Which of 8 crystals of two elements has a volume per atom of 26.2 Å³, within 0.6 Å³? We calculate the volume per atom for one candidate at a time with PET-MAD-S 1.6+D3(BJ) in UPET 0.3.1.

We already have the mean atomic mass for all candidates. The table lists it.

| candidate | structure | mean atomic mass (u) |
|---|---|---|
| InS | P6_3/mmc | 73.44 |
| OsSi | P2_13 | 109.16 |
| HfO2 | P2_1/c | 70.16 |
| ZnTe | zinc blende | 96.49 |
| Mg2Si | antifluorite | 25.56 |
| Li3N | P6_3/mmc | 8.71 |
| SiC | zinc blende | 20.05 |
| GaS | C2/m | 50.89 |

For crystals of two elements, earlier results show that a higher mean atomic mass mostly goes with a larger volume per atom. This guides the choice. The first candidate is GaS. Its volume per atom comes out as 21.6 Å³. The result falls short of the target, so a higher mean atomic mass is needed. InS has 73.44 u and gives 26.3 Å³. That matches the target of 26.2 Å³. The search ends here.